Finding the pressure at which LiZn (R-3m) reaches a target Fermi velocity

The goal is a Fermi velocity of 9.88 ×10⁵ m/s for LiZn (R-3m), within 0.01 ×10⁵ m/s, by adjusting the pressure. The runs below were done with AM05 in SIESTA. Of all the settings one might want, only 0, 1.5, 3 and 6 GPa can actually be computed.

The first calculation is at 0 GPa and yields 9.82 ×10⁵ m/s. At an end of the range, the first value was too low. There is nothing further out to try, so the search steps inward to 3 GPa, where the value is 9.88 ×10⁵ m/s. That falls within the tolerance around the target, which ends the search.